Which of the 14 crystals of space group Pmm2 has a formation energy of -3.25 eV/atom, to within 0.10 eV/atom? The formation energy is calculated for one candidate at a time with PBE in the unnamed plane-wave code. The mean atomic mass of each candidate is already known and is listed below.

| candidate | mean atomic mass (u) |
|---|---|
| Zr3NbO8 | 41.2 |
| RhRu5 | 101.4 |
| ScNbPb2O6 | 64.8 |
| SnPb7 | 196.1 |
| Ba2SrZr3O9 | 52.0 |
| Hf4TiTa3Si8 | 95.6 |
| Zr11VO24 | 40.0 |
| Zr2HfNbO8 | 48.5 |
| SrCaNb2O6 | 41.0 |
| Ta3Mo5Si8 | 78.0 |
| Ni2SiGe | 54.5 |
| HfTa3W2N6 | 97.8 |
| Pb4Te2SeS | 149.4 |
| Zr2HfGeS8 | 57.5 |

Among crystals of space group Pmm2, a higher mean atomic mass has mostly gone with a higher formation energy in earlier results. The search uses this to decide which candidate to try.

1. The calculation for Ta3Mo5Si8, the first candidate, yields a formation energy of -0.26 eV/atom.
2. Too high. The next choice is Zr11VO24, whose mean atomic mass of 40.0 u is lower, and it yields -3.28 eV/atom.

This crystal meets the target of -3.25 eV/atom, which concludes the search after two runs.